Matching a target band gap within crystals that contain zirconium

Candidates from 12 crystals that contain zirconium are calculated one by one with r2SCAN in the unnamed plane-wave code until one has a band gap of 2.86 eV within 0.10 eV. The mean nearest-neighbour distance of each candidate, known from earlier calculations, is listed below.

| candidate | mean nearest-neighbour distance (Å) |
|---|---|
| ZrAs2S6 (P4_2/m) | 2.197 |
| ZrHfTiN3 (I4mm) | 2.185 |
| Zr3HfN4 (P-6m2) | 2.282 |
| ZrNbCN (P4mm) | 2.243 |
| Sr2ZrTaO6 (I4/m) | 2.148 |
| ZrSnPb2O6 (I4mm) | 2.140 |
| Ca3Zr2HfN6 (C2/m) | 2.303 |
| ZrSnPb2O6 (Pmm2) | 2.128 |
| Zr3NbN4 (P-6m2) | 2.253 |
| ZrTiSn2O6 (R3m) | 1.997 |
| SrZrAl2O6 (R32) | 1.957 |
| ZrTiO4 (P4/mmm) | 2.126 |

Since earlier results for crystals that contain zirconium show that a larger mean nearest-neighbour distance mostly goes with a smaller band gap, the choice follows this trend.

The first candidate, Zr3HfN4, gives 0.00 eV.

Since the result is too low, we turn to a smaller mean nearest-neighbour distance and take ZrSnPb2O6 (Pmm2) (2.128 Å). It gives 2.80 eV.

The search therefore ends here, with this crystal as the one sought.